We want to find the biaxial strain in the (100) plane at which HfTi3VN5 (Cm) has a density of 7.317 g/cm³, to within 0.010 g/cm³. The calculations use PBE in VASP. Only the settings -1, 0, +1 and +2 % can actually be computed here.

The first run, at -1 %, gives 7.509 g/cm³. So far the result is too high. We know that stretching a crystal usually lowers its density. That points us to +1 %, and this run gives 7.315 g/cm³. This lands close enough to 7.317 g/cm³, and we stop. Between the runs, interpolation suggests 7.317 g/cm³ is reached precisely at about +0.98 %.